# An ionisation energy to order: picking from films with (100) faces

The search covers 12 films with (100) faces, looking for one with an ionisation energy of 5.04 eV, within 0.20 eV. Each candidate is calculated separately with PBE in CP2K. The structures themselves come from an earlier relaxation with PBEsol.

The table shows the band gap for every candidate, taken from earlier calculations.

| candidate | crystal structure | film | band gap (eV) |
|---|---|---|---|
| Sr2HfTiO6(100) | I4/m | 5.6 Å | 3.64 |
| HfTiO4(100) | Pmn2_1 | 3.9 Å | 4.24 |
| GeO2(100) | P4_2/mnm | 4.4 Å | 2.47 |
| Ga3In2As5(100) | C2 | 18.5 Å | 0.87 |
| ScNbO4(100) | Pmn2_1 | 8.5 Å | 2.56 |
| SiGe3Sn2(100) | Imm2 | 4.2 Å, H-capped | 1.15 |
| GaIn2P3(100) | Imm2 | 6.1 Å | 0.57 |
| SiO2(100) | rutile | 10.5 Å | 4.69 |
| Ag2S(100) | Cmcm | 9.3 Å | 1.43 |
| AlGa4As5(100) | I-4 | 9.0 Å | 0.82 |
| Si2GeC(100) | Pmn2_1 | 6.5 Å | 0.52 |
| Al4GaAs5(100) | Imm2 | 4.0 Å | 1.89 |

Among films with (100) faces, a larger band gap has mostly gone with a higher ionisation energy in earlier results, and the search uses this to pick candidates.

The search starts with ScNbO4(100), whose ionisation energy turns out to be 5.77 eV.

Since the result is too high, the search turns to Al4GaAs5(100), whose band gap is smaller at 1.89 eV. Its result is 5.63 eV.

The result lies above the target. We move to a crystal with a smaller band gap, Ag2S(100) (1.43 eV), and get 5.65 eV.

The value for Ag2S(100) moves the wrong way, showing that more than band gap matters. The search carries on. Since the result is too high, the search turns to AlGa4As5(100), whose band gap is smaller at 0.82 eV. Its result is 4.87 eV.

That matches the target of 5.04 eV within the tolerance, so the search ends with this crystal.